To find out which biaxial strain in the (001) plane brought the volume per atom of Sc4InB2N7 (Cm) to 12.20 Å³ (within 0.01 Å³), I did a series of calculations in SevenNet with SevenNet-0. Runs were possible at -1, -0.5, 0, +0.5 and +1 % and at no other settings.

My first run was at 0 %. It gave 12.06 Å³.

Since stretching a crystal usually gives it more volume and the current value was too low, the next run went to +0.5 %. That run gave 12.13 Å³.

The last two runs, joined by a straight line, pointed to about +1.00 %. The closest setting I could use was +1 %, and it gave 12.20 Å³.

With that run inside the tolerance, the search was complete after three runs.